**A target longitudinal speed of sound among crystals of space group P6_3mc**

We search 13 crystals of space group P6_3mc for a longitudinal speed of sound of 8.58 km/s. The tolerance is 0.10 km/s. Candidates are calculated one at a time with PBEsol in the unnamed plane-wave code. For each candidate, earlier calculations provide the volume per atom. These values are collected below.

| candidate | volume per atom (Å³) |
|---|---|
| TaNiGe | 14.11 |
| LaAuSi | 22.61 |
| LaAuPb | 26.31 |
| ZrNiGe | 15.52 |
| HfSiC2 | 12.97 |
| ScGaAu | 17.84 |
| NaCdP | 25.06 |
| Mg2Pd3O8 | 11.04 |
| LiScGe | 16.64 |
| Ga2InP3 | 21.81 |
| YScCO | 15.05 |
| MoN | 9.82 |
| CaInAsO | 20.88 |

Among crystals of space group P6_3mc, a larger volume per atom mostly goes with a lower longitudinal speed of sound. Earlier results show this. It guides which candidate to try next.

We calculate Mg2Pd3O8 first. Its longitudinal speed of sound is 5.99 km/s.

The result is too low. MoN has a smaller volume per atom, namely 9.82 Å³. It comes out at 8.54 km/s.

This crystal is the one sought. The search took two runs.